Which thickness of a film with (11-20) faces gives ScAlN2 (R3m) an electron affinity of 2.183 eV, to within 0.004 eV? Calculations with rSCAN in VASP are used to find out. All structures had been relaxed with r2SCAN before these calculations were made. Consider only 6.6, 8.2, 9.8 and 11.5 Å, since runs at any other setting are not possible here.

The first run, at 9.8 Å, gives 2.087 eV. Since the value is too low and one run does not fix the direction, a second point is taken at 8.2 Å. It gives 2.174 eV. The value moved toward the target but did not reach it, so we continue to 6.6 Å. The result is 2.183 eV. This meets the target of 2.183 eV within the tolerance. The search ends after three runs.